Candidates: 10 crystals of space group C2/m. The longitudinal speed of sound of each is calculated in turn with PET-OMat-S in UPET until one reaches 4.64 km/s within 0.20 km/s. Candidate volumes per atom from earlier calculations are tabulated below.

```
candidate,volume per atom (Å³)
TiTa2NbO8,11.9
AlAuC2N4,12.3
NiCu2Pt,12.6
MnSnS2,20.9
Ta3W2C5,10.9
CrCoB8,7.4
Sc5Al3N8,10.4
TaNbC2,11.3
MnCo3,10.9
Sr3Ir2S7,22.1
```

Guide for crystals of space group C2/m: a larger volume per atom mostly means a lower longitudinal speed of sound, according to earlier results.

Sr3Ir2S7 is calculated first. Its longitudinal speed of sound is 3.87 km/s. The last value is too low. Moving to a smaller volume per atom, the next candidate is MnSnS2, with 20.9 Å³. It gives 4.63 km/s. This is the crystal sought, and the search ends.